At what biaxial strain in the (001) plane is the density of BaSrTi2O6 (P4/mmm) 5.475 g/cm³, to within 0.010 g/cm³? We find out with rigid-ion Morse calculations in LAMMPS. Runs are possible only at -2, -1, 0, +1 and +2 %.

A run at 0 % opens the search with 5.558 g/cm³. The value so far is too high. Since stretching a crystal usually lowers its density, the next run uses +2 %. It gives 5.451 g/cm³.

The target falls between the values at 0 % and +2 %. A run at +1 %, which lies between them, gives 5.505 g/cm³. The search ends without a match. The target of 5.475 g/cm³ lies between the results for +1 % and +2 %, two neighbouring settings, yet both miss by more than the tolerance. +2 % comes closest and gives 5.451 g/cm³. Linear interpolation puts the target at about +1.6 %.